# Finding the strain along [001] under uniaxial stress at which BaAg2SnSe4 (I222) reaches a given uniaxial stress

We want to find the strain along [001] under uniaxial stress that brings the uniaxial stress of BaAg2SnSe4 (I222) to 0.6 GPa, with a tolerance of 0.1 GPa, using PBE calculations in GPAW. The setting cannot be varied freely here, because results can be obtained at -3, -1.5, +1.5 and +3 % and at no other values.

The first run, at -3 %, gives -0.9 GPa. At this stage the value is too low. It is known that more stretching needs more tensile stress, and so the setting +1.5 % should bring the value closer to the target. The run gives 0.3 GPa.

If the last two results are joined by a straight line, the target falls at about +2.6 %. We calculate at +3 %, the available setting nearest to it, and get 0.6 GPa. The result lies within the tolerance, and the search for 0.6 GPa is complete after three runs.